Finding the pressure that gives GaNi3Ag3Bi (Pmm2) the wanted volume per atom

Goal: find the pressure at which GaNi3Ag3Bi (Pmm2) has a volume per atom of 15.64 Å³, give or take 0.09 Å³. Method: PBEsol in Quantum ESPRESSO 7.5. For this check, the available settings are 0, 2.5, 5 and 10 GPa, so the answer has to come from one of those.

First run at 10 GPa: 14.28 Å³. Pressure lowers the volume per atom. Given that the value is too low, 5 GPa is the sensible next setting, and it gives 15.20 Å³. A linear estimate gives about 2.6 GPa. The closest available setting is 2.5 GPa, with 15.58 Å³. This one is inside the tolerance, and the search ends with three runs.